Crystals that contain oxygen: selection by band gap

The search covers 10 crystals that contain oxygen, with the goal of a band gap of 2.62 eV to within 0.10 eV. Candidates are calculated one by one with r2SCAN as implemented in the unnamed plane-wave code.

Values of the formation energy for the candidates are known from earlier calculations and are collected below.

| candidate | structure | formation energy (eV/atom) |
|---|---|---|
| Sr2ZrTiO6 | Pmm2 | −3.4855 |
| CuBiO2 | P4mm | −0.7607 |
| GaCuO2 | Pna2_1 | −1.3392 |
| IrRuO4 | I4_1md | −1.0787 |
| WSiO4 | I4_1md | −2.2664 |
| ScNbO4 | P-4m2 | −3.2304 |
| Ba2Al3GaO8 | P3 | −3.0983 |
| KSrZr2O6 | P4/mmm | −3.1027 |
| LiInO | P4/mmm | −1.2345 |
| SrHf2PbO6 | P4/mmm | −3.1698 |

Earlier results for crystals that contain oxygen show that those with a higher formation energy mostly have a smaller band gap. This guides the choice of candidates.

1. The search begins with KSrZr2O6, and the calculation gives 0.00 eV.
2. Because the last result is too low, the search moves to a crystal with a lower formation energy, namely Sr2ZrTiO6 (−3.4855 eV/atom). The result is 2.97 eV.
3. A straight line fitted to the previous two results reaches the target at a formation energy of about −3.4404 eV/atom. Of those not yet calculated, ScNbO4 (−3.2304 eV/atom) comes nearest and yields 2.30 eV.

The interval from −3.4855 eV/atom to −3.2304 eV/atom is where, according to the results and the guiding rule, the formation energy of the wanted crystal should lie. None of the candidates not yet computed falls inside it, and the search therefore ended without a result. Its closest approach was ScNbO4, at 2.30 eV.